The task is to find which of 13 crystals of space group P1 has a band gap of 2.7 eV, within 0.1 eV. The band gap is calculated one candidate at a time with PBEsol in VASP. Earlier calculations give the mean nearest-neighbour distance for every candidate, listed here:

```
candidate       mean nearest-neighbour distance (Å)
In2Cu2TeSeS2                                 2.3823
Li4Ge3SnN4O4                                 1.8371
Al5Ga3C2O8                                   1.8226
K4Zn3CdO6                                    2.1581
InCuTeS                                      2.4048
Na2Ga2Si3GeO12                               1.7491
Th2Pb2IBr11                                  2.8595
Ga6In2SbAsP6                                 2.3938
GaIn3S6                                      2.3439
ZrHf2SnO8                                    2.0413
Ga5InAs5P                                    2.4317
Hf2Sn2SeS7                                   2.5469
Al4B4Sb2AsP5                                 2.1215
```

Among crystals of space group P1, a larger mean nearest-neighbour distance has mostly gone with a smaller band gap in earlier results. I used that to guide the choice.

1. I started with Al4B4Sb2AsP5, which gives 0.0 eV.
2. Too low, so the next choice is a crystal whose mean nearest-neighbour distance is smaller. That is Na2Ga2Si3GeO12, at 1.7491 Å, and it comes out at 3.9 eV.
3. From a linear estimate based on the last two results, a mean nearest-neighbour distance of about 1.8637 Å is needed. Among the remaining crystals Li4Ge3SnN4O4, at 1.8371 Å, is nearest to that. It gives 2.7 eV.

That is close enough to 2.7 eV, so the search stops with this crystal.